The search looks among 11 zirconium-doped crystals that contain carbon for one with a change in volume per atom of 1.10 %, to within 0.04 %. Candidates are calculated one after the other with PET-OMat-S in UPET. Earlier calculations provide the distance to the site's neighbours for all candidates, shown in the table.

| candidate | crystal structure | defect | mean distance to neighbours (Å) |
|---|---|---|---|
| HfMoCN | P3m1 | Zr-doped, cell of 36 atoms | 2.3472 |
| Nb2C | CdI2 type | Zr-doped, cell of 27 atoms | 2.2632 |
| Ti2AlC | P6_3/mmc | Zr-doped, cell of 32 atoms | 2.2314 |
| TiSi2C3 | P3m1 | Zr-doped, cell of 48 atoms | 2.1198 |
| Sc2BC2 | I4/mmm | Zr-doped, cell of 25 atoms | 2.3283 |
| HfTaC2 | R-3m | Zr-doped, cell of 28 atoms | 2.3038 |
| Ta2Nb3C5 | R-3m | Zr-doped, cell of 40 atoms | 2.2883 |
| Hf2NbCN2 | P3m1 | Zr-doped, cell of 24 atoms | 2.2822 |
| Ta4CN | P-3m1 | Zr-doped, cell of 24 atoms | 2.2637 |
| NbSiC2 | P3m1 | Zr-doped, cell of 36 atoms | 2.1943 |
| Hf2Ti3C2N3 | R3m | Zr-doped, cell of 40 atoms | 2.2759 |

For zirconium-doped crystals that contain carbon, earlier results suggest that the change in volume per atom is mostly smaller where the distance to the site's neighbours is larger. The choice of candidates follows this trend. Starting with Zr-doped NbSiC2, the change in volume per atom comes out at 0.83 %. To bring the value up, a crystal with a smaller distance to the site's neighbours is chosen: Zr-doped TiSi2C3, at 2.1198 Å. It gives 1.12 %. With this result the target is met, and the search among the crystals is complete.